# Si6GeSnO16 (C2): solving for the biaxial strain in the (010) plane at a given density

Target: a density of 2.99 g/cm³ for Si6GeSnO16 (C2), give or take 0.01 g/cm³. The setting to find is the biaxial strain in the (010) plane. Calculations are done with rigid-ion Morse in LAMMPS 22 Jul 2025. The available settings are -2, -1, 0, +1 and +2 %. There are no runs at any other setting.

The first calculation, at -1 %, yields 2.93 g/cm³.

We know that stretching a crystal usually lowers its density. With the current value too low, that points to -2 %, and the run there gives 2.99 g/cm³. That is close enough to 2.99 g/cm³, within the tolerance, so the search ends after two runs.